# Which pressure gives ScAuSn (half-Heusler) the wanted volume per atom

PET-OMat-S calculations in UPET are used to find the pressure that gives ScAuSn (half-Heusler) a volume per atom of 22.63 Å³. A result within 0.02 Å³ counts as a match. No setting other than 0, 0.5, 1 and 1.5 GPa is open for a run.

At 0 GPa, the first result is 23.00 Å³. The value so far is too high. It is known that pressure lowers the volume per atom. The next setting is therefore 1 GPa. It gives 22.74 Å³. The last two points, joined by a straight line, meet the target at about 1.42 GPa. The closest setting on offer is 1.5 GPa. There the value is 22.62 Å³. This lies close enough to the target of 22.63 Å³. The search stops after three runs.